Energy above the undeformed crystal of HgTe (zinc blende) and the biaxial strain in the plane normal to [001] required for a given value

The energy above the undeformed crystal of HgTe (zinc blende) is to be brought to 6.9 meV/atom, within 0.3 meV/atom, by adjusting the biaxial strain in the plane normal to [001]. Each run is an r2SCAN calculation in the unnamed code. Calculations are available at the following settings only: +0.5, +1, +2, +2.5 and +3 %.

At +0.5 %, the starting point, the result is 0.2 meV/atom. Given that the energy rises as the crystal is deformed further, a value that is too low points towards +1 %. The run at that setting gives 0.8 meV/atom. Since the last step helped but fell short, the setting is taken further, to +2 %, where the result is 3.1 meV/atom. The last step went the right way but not far enough, so the next run is at +2.5 %, further on. It gives 4.8 meV/atom. Further along in the same direction, at +3 %, the result is 6.9 meV/atom. That result lies within the tolerance, and the search is complete.